At which pressure does Na3TaNb2O9 (P-3m1) reach a volume per atom of 11.7 Å³, within 0.1 Å³? PBE calculations in VASP answer this. Runs can be made at 0, 5, 10 and 15 GPa only.

At 0 GPa: 12.6 Å³. The current value is too high. As pressure lowers the volume per atom, 10 GPa is the setting to try next. It gives 12.0 Å³.

A straight line through the last two runs reaches the target near 15.0 GPa. The nearest available setting, 15 GPa, gives 11.7 Å³. This matches 11.7 Å³ within the tolerance. The search ends after three runs.

The table below gathers these runs in sequence.

| pressure (GPa) | volume per atom (Å³) |
|---|---|
| 0 | 12.6 |
| 10 | 12.0 |
| 15 | 11.7 |